Adjusting pressure in PtSn2Se2S4 (P3m1) until the volume per atom matches the target

I am searching for the pressure that brings the volume per atom of PtSn2Se2S4 (P3m1) to 20.267 Å³, within 0.090 Å³. Each run is a PBE+D3(BJ) calculation in VASP. My runs have to be done at one of 0, 1, 2, 3 and 4 GPa.

I started at 0 GPa and got 21.737 Å³. The current value is too high, and pressure lowers the volume per atom. That points me to 1 GPa, which came out at 21.105 Å³. A straight line through the last two runs reaches the target at about 2.3 GPa. The nearest setting available is 2 GPa, which gives 20.621 Å³. Drawing a straight line through the last two points puts the target near 2.7 GPa. At 3 GPa, the nearest available, the result is 20.224 Å³. That matches 20.267 Å³ within tolerance. Done.

Below is each run I described above, listed in the order of running.

\begin{tabular}{lr}
\hline
pressure (GPa) & volume per atom (Å³) \\
\hline
0 & 21.737 \\
1 & 21.105 \\
2 & 20.621 \\
3 & 20.224 \\
\hline
\end{tabular}